The question is which biaxial strain in the (010) plane gives Sc2GaInCd2O8 (C2/m) a minimum direct gap of 2.251 eV, within 0.010 eV. Runs at several settings with SCAN in VASP answer it. The structures used here come from an earlier relaxation with PBE. For reference, the available settings are -3, -2, -1 and 0 %, and no others.

Starting at −2 %, the calculation gives 2.277 eV.
With the value too high and only one point so far, we add a run at −3 %, which gives 2.226 eV.
Neither −3 % nor −2 % gives a result within the tolerance, although the target of 2.251 eV lies between them and they are neighbours. The closer of the two is −3 %, at 2.226 eV. Linear interpolation puts the target at about −2.5 %.